The aim here is to identify, among 12 crystals that contain arsenic, a crystal whose band gap equals 0.801 eV within 0.200 eV. Candidates are calculated one after another with HSE06@PBE in GPAW. Relaxation of the crystal structures was carried out in advance with PBEsol. Each candidate is listed below with its mean atomic mass, which does not need to be calculated.

```
candidate          mean atomic mass (u)
In8AsP7 (Fmm2)                     75.6
Al6GaInAs2P6 (Cm)                  42.6
BaPb2As2O8 (P1)                    63.8
Cs4Si2AsP3 (Cm)                    75.6
GaB3As4 (P-43m)                    50.2
Ca3AsCl3 (Pm-3m)                   43.1
Al4GaAs5 (Cm)                      55.2
LiAsO3 (R-3)                       26.0
Al6Sb3AsP2 (P31m)                  55.3
AlAsO4 (P3_221)                    27.7
Al5Sb4As (I-4)                     69.7
SrZnCdAs2 (P3m1)                   83.1
```

Earlier results for crystals that contain arsenic show that those with a higher mean atomic mass mostly have a smaller band gap, and this guides the choice of candidates. Al4GaAs5 is calculated first and gives 2.068 eV. This result is too high, so a crystal with a higher mean atomic mass is taken next: Al5Sb4As, with a mean atomic mass of 69.7 u. It gives 1.757 eV. The result lies above the target. A candidate with a higher mean atomic mass is therefore selected, namely SrZnCdAs2, at 83.1 u, and its calculation yields 0.782 eV. Accordingly, this is the crystal that was looked for, and no further candidates need be examined.